## Search over biaxial strain in the (001) plane for a target minimum direct gap in Na2CO3 (C2/m)

The question for this part of the work was at what biaxial strain in the (001) plane the minimum direct gap of Na2CO3 (C2/m) comes to 4.535 eV, within 0.002 eV. We answered it with rSCAN calculations in VASP 6.6.1. The geometries entering these calculations come from an earlier relaxation with PBE. The set of settings we were able to run comprises -2.4, -1.2, 0, +1.2 and +2.4 % and nothing else.

The first run, at +1.2 %, gave 4.494 eV.
The result lay too low. To learn which way to move, we ran a second calculation at +2.4 %, giving 4.462 eV.
A straight line through the last two runs reaches the target at about -0.3 %. The nearest available setting is 0 %, and the run there gave 4.518 eV.
The last two runs, joined by a straight line, point to about -0.7 %. At -1.2 %, the nearest setting we could use, the calculation gave 4.536 eV.
That is close enough to the target of 4.535 eV, and no further runs were needed.